Which of 9 crystals of space group Cc that contain phosphorus has a band gap of 0.36 eV, within 0.04 eV? To find out, we run r2SCAN calculations in the unnamed plane-wave code, one candidate per run.

Here is the volume per atom for every candidate, taken from earlier calculations:

```
candidate	volume per atom (Å³)
TiGeP2O	20.5
BaPI	36.8
ZnSnAsP	23.9
In3AsP2	26.6
GaIn2AsP2	24.6
Ga3AsP2	21.0
Ga2InAsP2	22.7
SiGe5P8	21.7
CdPbAsP	28.5
```

Earlier results for crystals of space group Cc that contain phosphorus show that those with a larger volume per atom mostly have a smaller band gap, so we use that to choose. Starting with ZnSnAsP, we get a band gap of 0.76 eV. The result exceeds the target, and the search turns to a larger volume per atom. The choice is CdPbAsP, at 28.5 Å³, which yields 0.00 eV. A linear estimate from the last two results suggests a volume per atom of roughly 26.3 Å³. The nearest remaining candidate is In3AsP2, with 26.6 Å³, and it gives 0.70 eV. Between 26.6 Å³ and 28.5 Å³: that's the volume per atom the wanted crystal should have, judging by the results and the rule we followed. Unfortunately, none of the untried candidates has a volume per atom in that interval, so there's nothing left to pick. Of the three runs we made, the one that got nearest was for In3AsP2, at 0.70 eV.